Among 13 crystals of space group R3m, a crystal is sought whose refractive index is 2.68 ± 0.05. Candidates are calculated one by one with r2SCAN in the unnamed plane-wave code. Crystal structures were relaxed beforehand with PBEsol.

For each candidate, the band gap is available from earlier calculations. The values are these:

| candidate | band gap (eV) |
|---|---|
| Ge2SiN4 | 2.48 |
| Sr2ClF3 | 6.64 |
| ZrSi2N4 | 2.58 |
| CsPbCl3 | 2.33 |
| Pb2ClF3 | 4.38 |
| Ba2ClF3 | 6.63 |
| ZrHf2N4 | 1.13 |
| SiGe4SnN8 | 2.03 |
| Ca2ClF3 | 6.71 |
| Ge2SnN4 | 1.39 |
| AlGaAsP | 1.69 |
| ScAlN2 | 3.48 |
| CsGeCl3 | 1.64 |

Earlier results for crystals of space group R3m show that those with a larger band gap mostly have a lower refractive index. This guides the choice of the next candidate.

1. The first run, on ZrHf2N4, yields 2.89.
2. Too high. Next: SiGe4SnN8, with a larger band gap (2.03 eV). Result: 2.50.
3. A linear estimate gives about 1.61 eV for the band gap required. Among the candidates not yet calculated, CsGeCl3 is closest at 1.64 eV. Its result is 2.09.
4. The result for CsGeCl3 does not follow the rule of thumb and moves away from the target. The band gap alone does not govern the outcome. The search continues. Since the value lies below the target, Ge2SnN4 is chosen for its smaller band gap of 1.39 eV. It yields 2.63.

With this result the crystal matches the target of 2.68 within the tolerance, and the search stops.